### How the biaxial strain in the (110) plane controls the Fermi velocity of TiN (rock salt)

Calculations with r2SCAN in VASP 6.6.1 are used to find a biaxial strain in the (110) plane for TiN (rock salt). At that setting, the Fermi velocity should equal 7.62 ×10⁵ m/s within 0.02 ×10⁵ m/s. Before these calculations, all structures were relaxed with PBEsol. The choice of setting is limited. A run can be made at -2, -1, 0, +1 and +2 % only.

At 0 %, the starting point, the value is 7.47 ×10⁵ m/s. The result lies too low. A single run cannot tell us the direction. A second run at +1 % gives 7.31 ×10⁵ m/s. Drawing a straight line through the last two points, we expect the target near −0.9 %. The run at −1 %, the nearest setting, gives 7.55 ×10⁵ m/s. On a linear estimate, the target lies at about −1.6 %. The nearest setting we can use is −2 %. There the value is 7.63 ×10⁵ m/s. This lies within the tolerance of the target, so the search ends.

The runs described so far are gathered in the table below, in their original order.

```
strain (%)  mean Fermi velocity (×10⁵ m/s)
0                                     7.47
1                                     7.31
−1                                    7.55
−2                                    7.63
```